NbC (WC type): finding the strain along [0001] under uniaxial stress that gives the wanted uniaxial stress

We want the uniaxial stress of NbC (WC type) to be -5.220 GPa, give or take 1.000 GPa. The setting we change is the strain along [0001] under uniaxial stress. Each run is an r2SCAN calculation in VASP. Pick from -1.6, -0.8, +0.8 and +1.6 %. Those are the only settings we can run.

The first try is at -1.6 %, and it gives -10.708 GPa. With the value too low, we look to what we know: more stretching needs more tensile stress. This points to -0.8 %, which gives -5.093 GPa. The search ends here, after two runs, since this result meets the target within the tolerance.